How the strain along [010] under uniaxial stress must be set to reach the wanted density in FeRuTe4 (P2/m)

We seek the strain along [010] under uniaxial stress at which FeRuTe4 (P2/m) has a density of 8.87 g/cm³ (tolerance 0.01 g/cm³). The density is calculated with LDA, using GPAW. We may carry out runs at -1, 0, +1 and +2 % and at no intermediate or additional settings.

We start at -1 % and obtain 8.92 g/cm³. At present the value is too high. It is known that stretching a crystal usually lowers its density, so the search moves to +1 %. This gives 8.83 g/cm³.

Linearly, the target would lie at about +0.1 %. The closest setting available is 0 %. It gives 8.87 g/cm³. The target of 8.87 g/cm³ is met at 0 % (8.87 g/cm³), after three runs.